Using PET-OMat-S+D3(BJ) in UPET 0.3.1, we calculate the elastic constant C33 of 11 crystals of space group P-3m1 one by one until one reaches 37.21 GPa within 5.00 GPa. The volume per atom of each candidate is known from earlier calculations:

| candidate | volume per atom (Å³) |
|---|---|
| Gd2O3 | 14.1 |
| HfSeS | 22.9 |
| Mg3Bi2 | 27.2 |
| Mg3As2 | 20.5 |
| In2S3 | 22.3 |
| Mg3P2 | 18.7 |
| SnSeS | 24.1 |
| Na2PdC2 | 17.6 |
| CaMg2Se3 | 21.7 |
| Hf2Se3S | 23.6 |
| Mg3Sb2 | 25.3 |

In earlier results for crystals of space group P-3m1, the elastic constant C33 is mostly lower where the volume per atom is larger. This is used to pick candidates. The first calculation, for Mg3As2, gives 88.33 GPa. Too high. We move to a larger volume per atom and take In2S3 (22.3 Å³), which gives 39.87 GPa. The target of 37.21 GPa is met, and the search ends with this crystal.